**Finding the number of layers that gives BAs (P3m1) the minimum direct gap we want**

For BAs (P3m1), we look for the number of layers that brings the minimum direct gap to 0.65 eV, within 0.01 eV. Each run uses rev-vdW-DF2 in VASP 6.6.1. The settings we can actually compute are 1, 2, 3 and 4 layers, and that is the full list.

We begin with 3 layers, which gives 0.57 eV. That is too low, and one run doesn't tell us which way to go, so we try 4 layers next, which gives 0.55 eV. Wrong direction. We go to the other side, to 2 layers, and get 0.65 eV. That is within the tolerance, so we stop here after three runs.